## Which strain along a shortest lattice vector under uniaxial stress brings ScBiSb2Te4Se2 (single layer) to the target effective hole mass?

Here we search for the strain along a shortest lattice vector under uniaxial stress at which the effective hole mass of ScBiSb2Te4Se2 (single layer) equals 0.428 mₑ to within 0.030 mₑ, using PBE in VASP 6.6.1. We can only run the calculation at -1.5, 0, +1.5 and +3 %.

The first run, at 0 %, gives 0.882 mₑ. The value is too high. With a single run we cannot yet tell the direction, so the next run is at -1.5 %, which gives 0.413 mₑ. That is inside the tolerance for a target of 0.428 mₑ, so we stop after two runs. If we interpolate between the runs, the value of exactly 0.428 mₑ lies at about -1.45 %.